Mg2Zn3O5 (R-3m): density against pressure

Runs with PBE in VASP are used to find the pressure at which Mg2Zn3O5 (R-3m) reaches a density of 5.51 g/cm³. A deviation of up to 0.01 g/cm³ is accepted. Runs are possible only at 0, 3, 6 and 9 GPa.

The search begins with a run at 0 GPa, which gives 5.41 g/cm³. The value so far is too low. We know that pressure raises the density. This points to 3 GPa as the next setting. It gives 5.51 g/cm³. The result lies within the tolerance. No further runs are needed.